Calculations with r2SCAN in the unnamed plane-wave code serve to establish the biaxial strain in the (001) plane at which Sc8Al2GaInN12 (P-1) attains a volume per atom of 10.55 Å³, within 0.04 Å³. The available runs are restricted to the settings -4.5, -3, -1.5 and 0 %.

Starting at -3 %, the calculation returns 10.30 Å³. The last value was too low. Because stretching a crystal usually gives it more volume, the search continued at -1.5 %, where the value is 10.56 Å³. The result agrees with the target of 10.55 Å³ within the tolerance, so no further run is needed.